For 16 crystals of three elements, the question is which one reaches a mean nearest-neighbour distance of 2.05 Å within 0.06 Å. One candidate after another is calculated with PET-MAD-S 1.6, using UPET. For all candidates, the mean atomic mass is known already, as listed here.

| candidate | structure | mean atomic mass (u) |
|---|---|---|
| NiPt3Si4 | Pm | 94.53 |
| SiGeO4 | C2/m | 27.45 |
| MoTeSe6 | P4/mmm | 87.17 |
| In3SbP2 | C222 | 88.03 |
| CsKCl2 | P4/mmm | 60.73 |
| ZnPbTe2 | R-3m | 131.94 |
| NbGa6W2 | C222 | 97.66 |
| CsPbI3 | Pnma | 144.16 |
| Al2AsP | P2_1/m | 39.96 |
| Si3Ge3N8 | R3 | 29.59 |
| La2NCl3 | Ibam | 66.36 |
| B8PN7 | Cm | 13.47 |
| TiNb2N3 | I4/mmm | 45.95 |
| Mg4TiN4 | P-43m | 22.35 |
| Cu3SbSe4 | R3m | 78.54 |
| InB3P4 | P-43m | 33.89 |

Among crystals of three elements, a higher mean atomic mass has mostly gone with a larger mean nearest-neighbour distance in earlier results. The choice of candidate follows this. First in line is NiPt3Si4. Its calculated mean nearest-neighbour distance is 2.37 Å. The value is above the target. Moving to a lower mean atomic mass, the search turns to Cu3SbSe4 (78.54 u), which gives 2.41 Å. The rule of thumb fails for Cu3SbSe4, whose result moved away from the target, indicating that the mean atomic mass does not account for everything. More candidates follow. Since the result exceeds the target, the next candidate is TiNb2N3, with a lower mean atomic mass of 45.95 u. Its result is 2.12 Å. From a straight line through the two latest points, a mean atomic mass of about 38.08 u is expected to meet the target. Next comes Al2AsP, whose mean atomic mass of 39.96 u is the closest available, with a result of 2.38 Å. With Al2AsP, the value moves away from the target despite the rule of thumb, so the mean atomic mass cannot be all that counts. The search proceeds. Because the last result is too high, Mg4TiN4 is chosen next for its lower mean atomic mass, 22.35 u. It yields 2.07 Å. Since its value falls within the tolerance, this crystal is the one sought.